Using UPET and PET-MAD-S 1.6, we search for the strain along [100] under uniaxial stress at which GeSnSb4Se8 (Cm) reaches a volume per atom of 29.15 Å³ within 0.01 Å³. Calculations are available only at the following settings: 0, +0.5, +1 and +1.5 %.

A first calculation at 0 % returns 29.10 Å³. So far the result is too low. We know that stretching a crystal usually gives it more volume. Following that, the next run uses +0.5 % and yields 29.15 Å³. With this result inside the tolerance, the search ends after two runs.